The question addressed here is which of 16 crystals of space group Imm2 has a band gap of 2.2 eV, within 0.1 eV. The band gap is calculated with LAK in VASP for one candidate at a time. Before these calculations were carried out, the crystal structures had been relaxed with a different method, PBEsol. The search can draw on the mean atomic mass, known for every candidate and set out in the table below.

```
candidate,mean atomic mass (u)
ZrHfTiSiO8,39.47
Ga2InSb2P,88.13
MgZnAl2Ga2O8,29.36
AlIn2Sb2P,88.52
CoNiRuSi6,43.02
CoPdRuSi6,48.33
Al3GaInSb5,87.43
Al3SbAs2,58.76
Al3SbP2,44.11
Lu3PdPt2Bi3,183.16
AlIn2P3,58.26
CoPtRuSi6,58.18
Al3AsP2,36.30
Ga2InAsP2,65.19
Ba2Sr2BiSb,130.11
Mg2Hg3Te5,128.84
```

Earlier results for crystals of space group Imm2 show that those with a higher mean atomic mass mostly have a smaller band gap, and this trend guides the choice of candidates. The first crystal calculated is Lu3PdPt2Bi3, which gives 0.0 eV. Because the value is below the target, Mg2Hg3Te5 is tried next, since its mean atomic mass of 128.84 u is lower. It returns 0.8 eV. From a straight line through the last two results, the target should correspond to a mean atomic mass of roughly 33.78 u, and the nearest remaining candidate, Al3AsP2 with 36.30 u, gives 2.2 eV. It follows that this is the crystal being looked for, found after three runs.